# Searching crystals of space group Pmmm for a target longitudinal speed of sound

One candidate at a time, PET-OMAD-S calculations in UPET 0.3.1 give the longitudinal speed of sound of 14 crystals of space group Pmmm, until one reaches 7.348 km/s within 0.200 km/s. The candidates and their volumes per atom, as found in earlier calculations, are these:

```
candidate	volume per atom (Å³)
CsPbI2Cl	42.070
Ti2NbVPdSi3	14.123
Ti3TaSi4	14.559
ZrTaSi2	16.442
ZrTi3Si4	14.976
CsGeI2Cl	36.014
MgScB4	9.632
HfAlB4	9.170
ScHfB4	9.767
TiTaCu2	14.063
ZnGaCu	15.456
Al2AsP	16.971
Sn3Pb3Te5S	31.108
CsSnI2Cl	40.473
```

Within crystals of space group Pmmm, earlier results link a larger volume per atom to a lower longitudinal speed of sound in most cases. This points the search to the next candidate.

1. Starting with ZrTi3Si4, we obtain a longitudinal speed of sound of 6.140 km/s.
2. Too low. The next candidate should have a smaller volume per atom, so we take HfAlB4 (9.170 Å³). Its result is 7.370 km/s.

This crystal is therefore the one sought, and the search ends after two runs.